**Locating a prescribed density within crystals of space group C2/m**

The aim is to find, among 10 crystals of space group C2/m, one with a density of 6.4 g/cm³, within 0.2 g/cm³. Candidates are calculated one after the other with PBEsol in VASP. Known beforehand for all candidates is the mean atomic mass, given here:

```
candidate	mean atomic mass (u)
Bi4NClO4	94.9
Li2CoNiO4	24.4
Cr3SnO8	33.6
Mg4ZrHfO8	35.4
Ca2LuRuO6	45.2
LaInAu2O4	89.0
Ti3Al2Ga	44.5
InAg2	110.2
MgCu6O7	37.0
NbGaO4	37.8
```

The search is guided by earlier results for crystals of space group C2/m, in which a higher mean atomic mass mostly came with a higher density. For Cr3SnO8, the first candidate, the density is 5.6 g/cm³. This is too low, so the next candidate has a higher mean atomic mass: Ca2LuRuO6, with 45.2 u. It gives 6.0 g/cm³. Since the value is below the target, the search moves to a higher mean atomic mass. LaInAu2O4, at 89.0 u, yields 8.7 g/cm³. The search ended without a match. From the results so far and the search rule, the wanted crystal should have a mean atomic mass between 45.2 u and 89.0 u. No untried candidate lies in that range. Closest result: Ca2LuRuO6, with 6.0 g/cm³.